# Searching selenium-doped crystals for a target maximum gap near the Fermi level

We have 12 selenium-doped crystals and want one whose maximum gap near the Fermi level is 1.03 eV, give or take 0.09 eV. We calculate the maximum gap near the Fermi level for one candidate after another with r2SCAN+D4 in the unnamed plane-wave code. Here is the distance to the site's neighbours for each candidate, taken from earlier calculations.

<table>
<tr><th>candidate</th><th>crystal structure</th><th>defect</th><th>mean distance to neighbours (Å)</th></tr>
<tr><td>In3AsP2</td><td>P3m1</td><td>Se-doped, cell of 24 atoms</td><td>2.7424</td></tr>
<tr><td>In2S3</td><td>R-3c</td><td>Se-doped, cell of 40 atoms</td><td>2.7071</td></tr>
<tr><td>Mg2SiO4</td><td>spinel</td><td>Se-doped, cell of 28 atoms</td><td>2.1204</td></tr>
<tr><td>ZnO</td><td>rock salt</td><td>Se-doped, cell of 54 atoms</td><td>2.3554</td></tr>
<tr><td>Al4SbAs2P</td><td>P-42m</td><td>Se-doped, cell of 64 atoms</td><td>2.5710</td></tr>
<tr><td>CuInS2</td><td>I-42d</td><td>Se-doped, cell of 32 atoms</td><td>2.6835</td></tr>
<tr><td>LaCuO2</td><td>R-3m</td><td>Se-doped, cell of 32 atoms</td><td>2.0817</td></tr>
<tr><td>SbS2</td><td>–</td><td>Se-doped, sheet, cell of 30 atoms</td><td>2.5489</td></tr>
<tr><td>AlAgO2</td><td>R-3m</td><td>Se-doped, cell of 52 atoms</td><td>2.3399</td></tr>
<tr><td>CaCu2S2</td><td>P-3m1</td><td>Se-doped, cell of 45 atoms</td><td>2.4844</td></tr>
<tr><td>ZnAl2O4</td><td>spinel</td><td>Se-doped, cell of 28 atoms</td><td>2.3086</td></tr>
<tr><td>Ag3AsS4</td><td>Pmn2_1</td><td>Se-doped, cell of 32 atoms</td><td>2.5846</td></tr>
</table>

We lean on a trend from earlier results. In selenium-doped crystals, the ones with a larger distance to the site's neighbours mostly show a smaller maximum gap near the Fermi level, and that tells us where to look.

We begin with Se-doped LaCuO2 and get 2.48 eV.

Since we're above the target, we try Se-doped CaCu2S2, with its larger distance to the site's neighbours of 2.4844 Å. It gives 1.65 eV.

That is too high, so we pick a crystal with a larger distance to the site's neighbours: Se-doped CuInS2, at 2.6835 Å, which gives 0.66 eV.

Fitting a straight line to the last two results, we land at a distance to the site's neighbours of roughly 2.6091 Å. Among those left, Se-doped Ag3AsS4 is closest with 2.5846 Å, and it gives 0.93 eV.

If we draw a straight line through the last two points, the target sits near a distance to the site's neighbours of 2.5480 Å. The closest remaining candidate is Se-doped SbS2, at 2.5489 Å, and it gives 1.62 eV.

That lands too high. We choose Se-doped Al4SbAs2P, which has a larger distance to the site's neighbours of 2.5710 Å, and get 0.97 eV.

So this is the crystal we are looking for, and we stop after six runs.